Which of 12 crystals of three elements has a basal-plane lattice thermal conductivity at 300 K of 40 W/(m K), within 2 W/(m K)? I calculate the basal-plane lattice thermal conductivity at 300 K with PET-MAD-S 1.6 in UPET, one candidate at a time. Here is the transverse speed of sound of each candidate, as known from previous calculations.

```
candidate  structure  transverse speed of sound (km/s)
Sc4GaN5         R-3m                               5.3
GaIn5P6         P3m1                               2.7
GaAlAs2         P3m1                               3.0
BaLiBi         P-6m2                               1.8
ScAlAs2         P3m1                               1.8
Al2GaAs3       I-4m2                               3.1
GaB2P3         I-4m2                               5.4
CdHgS2          P3m1                               1.5
CaHgF4        P4/nmm                               2.2
Al2GaP3        I-4m2                               4.0
Lu2InN3        P-3m1                               3.2
Al2SbAs         P3m1                               2.8
```

I choose the candidates using a trend from earlier results: among crystals of three elements, the basal-plane lattice thermal conductivity at 300 K is mostly higher where the transverse speed of sound is higher. My first calculation is for Al2GaAs3, which gives 45 W/(m K). The result is above the target. I therefore choose Al2SbAs, with a lower transverse speed of sound of 2.8 km/s, and get 39 W/(m K). With this result I have found the crystal I was looking for.